## Solving for pressure at a prescribed band gap of SiSn3O8 (Cmmm)

We seek the pressure that brings the band gap of SiSn3O8 (Cmmm) to 1.330 eV, within 0.050 eV, using AM05 calculations in VASP 6.6.1. The crystal structures were relaxed beforehand with PBE. Runs can be made only at 0, 5, 10, 15 and 20 GPa.

First result, at 0 GPa, is 1.051 eV.

The starting setting was at one end of the range, and it fell short. Hence only settings on the opposite side are left, and 5 GPa is tried next, giving 1.300 eV.

The result lies within the tolerance around the target 1.330 eV. The search stops after two runs.